Screening crystals that contain cadmium for one particular band gap

The task is to find, among 15 crystals that contain cadmium, one with a band gap of 0.776 eV, give or take 0.100 eV. Each candidate is calculated in turn with PBE+D3(BJ) in GPAW 26.7.0.

For each candidate, the formation energy comes from earlier calculations. They are listed below.

```
candidate,structure,formation energy (eV/atom)
Cd2AsI,P3m1,-0.27
CdSiN2,R3m,-0.14
CdAg,CsCl type,-0.08
ZnCd2Cl6,P-3m1,-1.19
ZnCd2SeS2,P3m1,-0.66
MgCdAsCl,P3m1,-0.56
CdB2I8,P-3m1,-0.28
CdHgI4,P-4m2,-0.73
CaZn2CdBr8,P-1,-1.34
Zr2Cd2P3Cl3,C2/m,-0.81
CdSbSe3,C2/m,-0.18
In2CdSiO6,P-6m2,-1.53
Cd2Br3Cl,Fmm2,-1.04
CdHgAsCl,P3m1,-0.27
CdTe3N,C2/m,0.36
```

Earlier results for crystals that contain cadmium show a pattern. Those with a higher formation energy mostly have a smaller band gap. That helps steer the search.

1. First up is CdAg, with a result of 0.000 eV.
2. The result is too low. The next pick is MgCdAsCl, with a lower formation energy of -0.56 eV/atom. It returns 0.000 eV.
3. This is below the target. A candidate with a lower formation energy should help, and Zr2Cd2P3Cl3 has one, at -0.81 eV/atom. Its result is 0.794 eV.

This crystal matches 0.776 eV closely enough. The search is over.